Problem: find one of 11 crystals of two elements with a band gap of 1.66 eV, allowing 0.08 eV. Calculations use rev-vdW-DF2 in VASP, one candidate at a time. Before the calculations, each structure was relaxed using r2SCAN+D3(BJ).

Known values of the mean atomic mass for the candidates are as follows.

```
candidate  structure  mean atomic mass (u)
SiSe2           Ibam                 62.01
GeSe2           C2/c                 76.86
BiBr            C2/m                144.44
CS2           rutile                 25.38
HC2           P2_1/c                  8.34
BiI             C2/m                167.94
Se2C          rutile                 56.65
Te2C            Pbcn                 89.07
InSe             R3m                 96.90
Te2C          rutile                 89.07
InTe             R3m                121.21
```

Among crystals of two elements, a higher mean atomic mass mostly goes with a smaller band gap, according to earlier results. The search uses this rule.

A first calculation, for Te2C (Pbcn), yields a band gap of 0.82 eV. This is too low, so a crystal with a lower mean atomic mass is tried next: SiSe2, whose mean atomic mass is 62.01 u. It gives 1.64 eV. This is the required crystal. The search took two runs.